Here the aim is to find, among 11 crystals of space group I-42d, one with an effective electron mass of 0.500 mₑ, within 0.020 mₑ. The calculations use GLLB-SC in GPAW and cover one candidate at a time. The structures used here come from an earlier relaxation with PBEsol. Earlier calculations give the minimum direct gap for every candidate. They are listed below.

\begin{tabular}{lr}
\hline
candidate & minimum direct gap (eV) \\
\hline
CuPN2 & 4.121 \\
SiTe2 & 2.021 \\
InAlSb2 & 1.299 \\
NaPN2 & 7.883 \\
GeO2 & 7.055 \\
MgGeN2 & 4.536 \\
MgSnN2 & 2.443 \\
SiO2 & 10.199 \\
ZnGeP2 & 2.167 \\
CuBS2 & 3.055 \\
SiS2 & 5.136 \\
\hline
\end{tabular}

The choice is guided by earlier results. For crystals of space group I-42d, those with a larger minimum direct gap mostly show a larger effective electron mass.

The search begins with CuPN2, which gives 0.389 mₑ. This is too low. So the next candidate should have a larger minimum direct gap. It is SiS2, with a minimum direct gap of 5.136 eV. It gives 0.513 mₑ. This is the crystal that was looked for. The search ends here.